I ask at which thickness of a film with (100) faces the density of states near the Fermi level of WO2 (rutile) reaches 0.330 states/eV per atom, within 0.010 states/eV per atom, and answer it with PBEsol calculations in VASP 6.6.1. The available settings are limited to 5, 7.4, 9.9 and 12.4 Å. No other settings can be run.

The run at 9.9 Å comes first and gives 0.377 states/eV per atom. Too high. To find the direction I need a second point, and at 7.4 Å I obtain 0.382 states/eV per atom. The step took the value further from the target, so I move to 12.4 Å on the other side and obtain 0.334 states/eV per atom. This is within the tolerance, so I stop here.